The question here is which of 11 crystals that contain antimony has a maximum zone-centre phonon frequency without LO shift of 463.5 cm⁻¹, to within 10.0 cm⁻¹. I calculated the maximum zone-centre phonon frequency without LO shift of the candidates one after another with PET-OMAD-S, using UPET. The mean nearest-neighbour distance of every candidate is known from earlier calculations and is given in the following table.

| candidate | mean nearest-neighbour distance (Å) |
|---|---|
| In6Sb2As3P (Cm) | 2.73 |
| Sb4Te3Se3 (C2) | 2.74 |
| Al2Ga2SbAs3 (Pm) | 2.48 |
| Al2GaSb2As (I-4m2) | 2.57 |
| TaSbO5 (Pm) | 1.92 |
| GeSnSb4Te8 (Cm) | 2.87 |
| AuSb2 (Pa-3) | 2.77 |
| YInSb2N4 (Pmm2) | 2.25 |
| In3SbTe5Se (Cm) | 2.86 |
| Y3Sc2InSb6 (P3m1) | 2.98 |
| AlIn2Sb2As (I-4m2) | 2.66 |

For crystals that contain antimony, previous results indicate that the maximum zone-centre phonon frequency without LO shift is mostly lower when the mean nearest-neighbour distance is larger. This guided my selection.

1. My first calculation was for AlIn2Sb2As, giving 314.7 cm⁻¹.
2. That is too low. Moving to a smaller mean nearest-neighbour distance, I calculated Al2Ga2SbAs3, whose mean nearest-neighbour distance is 2.48 Å, and found 353.8 cm⁻¹.
3. A linear estimate from the last two results places the target near a mean nearest-neighbour distance of 1.97 Å. The nearest remaining candidate is TaSbO5, with 1.92 Å, which gave 860.6 cm⁻¹.
4. Drawing a straight line through the two most recent points, I expect the target at a mean nearest-neighbour distance of roughly 2.36 Å. I therefore calculated YInSb2N4, whose mean nearest-neighbour distance of 2.25 Å is the closest left, and obtained 464.5 cm⁻¹.

The crystal thus meets the criterion, and the search was complete after four runs.